Calculations with WC in GPAW 26.7.0 are made one candidate at a time, to find which of 11 crystals of space group P1 has a band gap of 0.67 eV, within 0.05 eV. The structures themselves come from an earlier relaxation with PBE.

The mean atomic mass of every candidate is already known and is listed below.

| candidate | mean atomic mass (u) |
|---|---|
| AlGaIn6P8 | 65 |
| Ta2Nb2As3P | 100 |
| AlGa2In3AsP5 | 62 |
| Si8GeSnC10 | 27 |
| Al5Ga4In3As12 | 69 |
| ZnAg2SiSe4 | 78 |
| Al5GaIn6As2P10 | 56 |
| In4As2PN | 82 |
| Al2GaInN4 | 37 |
| GeSnTeSe | 99 |
| Al5Sb2AsP2 | 52 |

Previous results offer a hint for crystals of space group P1: where the mean atomic mass is higher, the band gap is mostly smaller.

Starting with Al5GaIn6As2P10, the calculation gives 0.98 eV.

Too high, then. Next is Al5Ga4In3As12, whose mean atomic mass of 69 u is higher, and it yields 0.49 eV.

A straight line through the last two results puts the target at a mean atomic mass of about 64 u. Of the candidates left, AlGaIn6P8 comes nearest (65 u), and it gives 0.65 eV.

This crystal fits, and the search ends here.